# Finding the pressure that gives NaZnHCl2 (Pmmm) the wanted effective hole mass

At which pressure does the effective hole mass of NaZnHCl2 (Pmmm) reach 0.92 mₑ, within 0.02 mₑ? We answer this with PBE calculations in Quantum ESPRESSO. The workflow accepts only 0, 5, 10, 15 and 20 GPa as settings, so the answer has to come from this list.

We start at 15 GPa and get 0.97 mₑ. Since the value is too high and one point gives no direction, we add a run at 20 GPa, which yields 0.92 mₑ. With this result inside the tolerance, the search is complete.